## Which of the crystals of space group R-3m has the density I need

Goal: find which of 14 crystals of space group R-3m comes to a density of 2.060 g/cm³, within 0.400 g/cm³. I ran PBEsol in VASP 6.6.1, one candidate after another.

Known mean atomic mass of the candidates:

```
candidate  mean atomic mass (u)
Li6SeC                    16.58
BaInAg2                  116.97
Cu6Pt                     82.34
KNa4CuSb2                 54.77
Ge3Sn3N8                  49.01
Al4Ni3                    40.57
Hf4VN5                    83.49
ScCuSe2                   66.61
LiNbN2                    31.96
Zr2Hf3O10                 58.53
TaNb4N5                   62.26
K4PBr                     44.54
Co4AgPd3                  82.86
VGaO2                     38.17
```

In earlier results for crystals of space group R-3m, the density is mostly higher when the mean atomic mass is higher. This trend guides the choice.

For Zr2Hf3O10, the first one I calculated, the density is 9.115 g/cm³.

To bring the value down I chose Li6SeC, with a lower mean atomic mass (16.58 u). It gives 2.384 g/cm³.

That matches the target of 2.060 g/cm³ within the tolerance, so this crystal is the one, found after two runs.